Search of crystals of two elements for a specified value of density

This section describes a search among 12 crystals of two elements for one whose density equals 4.342 g/cm³, within 0.300 g/cm³. Each candidate is calculated individually with PBEsol in VASP 6.6.1.

The table below gives the known mean atomic mass of every candidate.

\begin{tabular}{lrr}
\hline
candidate & structure & mean atomic mass (u) \\
\hline
Nb3V & Pmma & 82.4 \\
Co2Cu & CdI2 type & 60.5 \\
SrAg & P4/mmm & 97.7 \\
PtSb4 & Ccce & 136.4 \\
NiP2 & C2/c & 40.2 \\
Fe4Ni & Fmmm & 56.4 \\
ZrSe & NiAs type & 85.1 \\
MoO3 & ReO3 type & 36.0 \\
DyMg & CsCl type & 93.4 \\
W2Mo3 & I4/mmm & 131.1 \\
Ni4Rh & R-3m & 67.5 \\
CdHg2 & I4/mmm & 171.2 \\
\hline
\end{tabular}

For crystals of two elements, previous results indicate that the density is mostly higher where the mean atomic mass is higher. The next candidate is chosen on this basis.

The first candidate is W2Mo3, whose density comes out as 14.054 g/cm³.

The value lies above the target. The search therefore moves to MoO3, whose mean atomic mass of 36.0 u is lower, and obtains 4.390 g/cm³.

This crystal is therefore the one sought, and the search ends after two runs.